The task: find the biaxial strain in the (100) plane at which AgSbCl4 (C2/m) has a band gap of 3.534 eV, within 0.007 eV. We use PBE0 in the unnamed plane-wave code for each run. Before these calculations, the structures had been relaxed with PBE+D3(BJ). The calculations can be done at 0, +1, +2 and +3 %. No other settings are available.

The first run, at 0 %, gives 3.591 eV. Since the first setting was at the end of the list and gave a value that is too high, the remaining settings all lie on one side. We take +1 %. The result is 3.538 eV. That falls within the tolerance. We are done after two runs.